Share of O replaced by N and the lattice parameter a of CoPtO2 (R-3m)

Calculations with PBEsol in VASP 6.6.1 are used to find the share of O replaced by N at which CoPtO2 (R-3m) attains a lattice parameter a of 2.7986 Å, to within 0.0010 Å. Runs can be carried out at 0, 7.14, 12.5 and 25 %, and at no other setting.

The opening run is made at 0 % and gives 2.8075 Å.
The value from the first run, made at the end of the available range, is too high. The search accordingly moves to the settings that remain on one side, beginning with 7.14 %, which gives 2.7993 Å.
With the result inside the tolerance, the search is complete after two runs.